### Selecting from crystals that contain chromium by maximum zone-centre phonon frequency without LO shift

One candidate at a time, the maximum zone-centre phonon frequency without LO shift is calculated with PET-OMat-S in UPET 0.3.1 until one of 13 crystals that contain chromium gives 933.4 cm⁻¹ within 20.0 cm⁻¹.

Known in advance for all candidates: the mean atomic mass.

| candidate | mean atomic mass (u) |
|---|---|
| TiCrN2 (P3m1) | 32.0 |
| Sr2ZrCrO6 (P4/mmm) | 41.4 |
| Na2CrO4 (Cmcm) | 23.1 |
| Hf2Ti2CrC5 (R-3m) | 56.5 |
| Zn2CrAu (P4/mmm) | 94.9 |
| CrFe3Si4 (R3) | 41.5 |
| CrNi10W (Cm) | 68.6 |
| Cr6GaSi (R-3m) | 51.2 |
| Ca3CrReSe7 (I4mm) | 75.9 |
| CrMo3CN3 (Pm) | 49.2 |
| Cr3SnO8 (Pmmm) | 33.6 |
| Mn3CrGe4 (R3) | 63.4 |
| CrAgSe2 (R3m) | 79.5 |

The choice of candidate relies on earlier results for crystals that contain chromium, in which a higher mean atomic mass mostly came with a lower maximum zone-centre phonon frequency without LO shift.

First run on Hf2Ti2CrC5: 671.0 cm⁻¹. A lower mean atomic mass should raise the result. Candidate Cr3SnO8 (33.6 u) gives 774.3 cm⁻¹. Being below the target, this result points to a crystal with a lower mean atomic mass. Na2CrO4, whose mean atomic mass is 23.1 u, gives 935.3 cm⁻¹. The target was 933.4 cm⁻¹, and this crystal meets it. Search stopped after three runs.